### Locating a crystal with a chosen band gap among crystals of space group F-43m that contain oxygen

Using PBEsol in VASP 6.6.1, we went through 8 crystals of space group F-43m that contain oxygen one candidate at a time, looking for one with a band gap of 0.73 eV, within 0.05 eV.

Each candidate's volume per atom is already available from earlier calculations, and we list these values here.

<table>
<tr><th>candidate</th><th>volume per atom (Å³)</th></tr>
<tr><td>ZnCdRh4O8</td><td>11.523</td></tr>
<tr><td>KCaZrTaO6</td><td>13.281</td></tr>
<tr><td>NaSrHfBiO6</td><td>13.856</td></tr>
<tr><td>SrMgHfTiO6</td><td>12.394</td></tr>
<tr><td>RbCaHfNbO6</td><td>13.233</td></tr>
<tr><td>BaLaPbPO6</td><td>13.462</td></tr>
<tr><td>CsLiMoO4</td><td>21.247</td></tr>
<tr><td>BaSrVGaO6</td><td>11.808</td></tr>
</table>

Earlier work on crystals of space group F-43m that contain oxygen shows that their volume per atom and band gap mostly rise together: a larger volume per atom tends to mean a larger band gap. This informs our choice.

For CsLiMoO4, the first candidate, we obtain 4.44 eV. Since the value is too high, the next candidate should have a smaller volume per atom. We chose ZnCdRh4O8, with 11.523 Å³, and found 0.70 eV. This is within the tolerance of the target value, so this crystal is the one we were looking for, found after two runs.